Here we search for a band gap of 1.912 eV, within 0.100 eV, among 10 crystals of two elements. Candidates are calculated one at a time with TASK in GPAW. All calculations start from structures relaxed beforehand with PBE+D3(BJ). Before starting, here is the mean atomic mass of every candidate:

```
candidate,structure,mean atomic mass (u)
SnS2,CdI2 type,61
ZrSe2,CdI2 type,83
Sb2Se3,R-3m,96
HfSe2,Pa-3,112
As2S3,C2/m,49
As2Te3,C2/m,107
CdCl2,R-3m,61
MoSe2,P6_3/mmc,85
GaSe,R3m,74
SeCl4,P2_12_12_1,44
```

Earlier results tell us something useful here: among crystals of two elements, the band gap is mostly smaller when the mean atomic mass is higher. The choice of candidates follows this trend.

Starting with Sb2Se3, we get a band gap of 0.287 eV. Since we are below the target, we move to a lower mean atomic mass and try GaSe, with a mean atomic mass of 74 u. This gives 1.969 eV. The result is within the tolerance, and this crystal is the one the search was after.